**TiNbSi2Ge2 (F222): locating the strain along [010] under uniaxial stress that yields a chosen uniaxial stress**

The aim is to find the strain along [010] under uniaxial stress that brings the uniaxial stress of TiNbSi2Ge2 (F222) to -5.9 GPa, within a tolerance of 0.5 GPa. The calculations are carried out with PBE in CP2K. Calculations could be carried out only at the following settings: -2, -1, +1 and +2 %.

At +1 %, the result was 2.5 GPa.

The present result is too high, and because more stretching needs more tensile stress, the appropriate side of the range is clear. The next run, at -2 %, returned -5.8 GPa.

The target is thus met within the tolerance, and the search concludes.